In this example, the question is at which share of Al replaced by Ga the density of SrAlSiH (P3m1) reaches 3.528 g/cm³, within 0.050 g/cm³. To answer it, we run calculations with PBEsol in VASP 6.6.1. You cannot pick any value you like here. Runs are possible at 0, 25, 50, 75 and 100 %, and at no other settings.

At 100 %, the first run comes out at 4.280 g/cm³. Because we started at an extreme setting and the result was too high, there is only one direction left to go. Next comes 75 %, which gives 4.016 g/cm³. Using a straight line through the two latest results, the estimate is about 29 %. The closest setting we can use is 25 %, and it yields 3.495 g/cm³. This result is close enough to the target of 3.528 g/cm³, and the search stops here after three runs.

The table below lists every run described above, in the order in which it was made.

| share replaced (%) | density (g/cm³) |
|---|---|
| 100 | 4.280 |
| 75 | 4.016 |
| 25 | 3.495 |